## Search over biaxial strain in the (100) plane for a target mean nearest-neighbour distance of CdPb3Te4 (Imma)

This section finds the biaxial strain in the (100) plane giving CdPb3Te4 (Imma) a mean nearest-neighbour distance of 3.036 Å, within 0.003 Å, using PET-OMAD-S calculations in UPET 0.3.1. The permitted settings are -2.4, -1.6, -0.8 and 0 %. No other values can be requested.

Run 1: -0.8 %, result 3.058 Å.
-2.4 % is chosen next. The value so far is too high, and stretching a crystal usually moves its atoms apart. The run with -2.4 % gives 3.011 Å.
A straight line through the last two runs reaches the target at about -1.55 %. The nearest available setting is -1.6 %, which gives 3.035 Å.
With 3.035 Å at -1.6 %, the target of 3.036 Å is met after three runs.

Table of runs, in the order performed:

\begin{tabular}{lr}
\hline
strain (\%) & mean nearest-neighbour distance (Å) \\
\hline
-0.8 & 3.058 \\
-2.4 & 3.011 \\
-1.6 & 3.035 \\
\hline
\end{tabular}